At which shear strain between [100] and [001] does the band gap of Ga2InP3 (I-4m2) hit 0.9 eV, within 0.1 eV? We find out by running PBE calculations in GPAW. The crystal structures had been relaxed beforehand with PBEsol. The settings available for runs are 0, +2.25, +4.5 and +6.75 %, and only those.

The first run, at 0 %, gives 1.3 eV. Run one was already at the end of the range, and the value was too high. That leaves one direction to go, so the next run used +4.5 %. Result: 1.1 eV. That moved toward the target but fell short, so we push on to +6.75 % and get 0.9 eV. That result is within the tolerance, which wraps up the search after three runs.